## Tuning the bulk modulus of Zn5TeS4 (I-4m2) by share of Zn replaced by Cd

The study seeks the share of Zn replaced by Cd at which Zn5TeS4 (I-4m2) has a bulk modulus of 63 GPa, within 1 GPa. We run Stillinger-Weber in LAMMPS to find it. Runs are available at 0, 40, 60 and 80 % and at no other setting.

A first calculation at 0 % gives 88 GPa. With the first run at an end setting already too high, the search continues in the one direction left open. It tries 40 % and obtains 76 GPa.

A straight line through the last two runs reaches the target at about 83 %. The nearest available setting, 80 %, gives 63 GPa. The value is close enough to the target, so the search concludes after three runs.